The goal is to find the pressure that brings the mean nearest-neighbour distance of GaP (wurtzite) to 2.3372 Å, with a tolerance of 0.0009 Å. Each run is a PBEsol calculation in VASP. In this exercise, calculations are limited to 0, 0.5, 1, 1.5 and 2 GPa.

At 1 GPa, the first calculation gives 2.3419 Å. At this point the result is too high, and pressure usually brings the atoms closer together. The search therefore continues with 2 GPa, which yields 2.3335 Å.

Fitting a straight line through the last two runs gives about 1.56 GPa for the target. The next run is therefore at 1.5 GPa, the nearest available setting, and gives 2.3376 Å. That is close enough to the target of 2.3372 Å, and we stop after three runs.